## Search over biaxial strain in the (001) plane for a target volume per atom in BaTiO3 (cubic perovskite)

Goal: find the biaxial strain in the (001) plane at which the volume per atom of BaTiO3 (cubic perovskite) reaches 13.09 Å³, within 0.03 Å³. We run MACE-MPA-0 calculations in MACE. We can run the calculations only at -4.5, -3, -1.5 and 0 %.

We begin with -3 %, which yields 12.66 Å³.

The current value is too low. Because stretching a crystal usually gives it more volume, the search continues with 0 % and gets 13.10 Å³.

The value is close enough to 13.09 Å³, so the search closes after two runs.

We interpolate between runs and find that exactly 13.09 Å³ corresponds to about -0.07 %.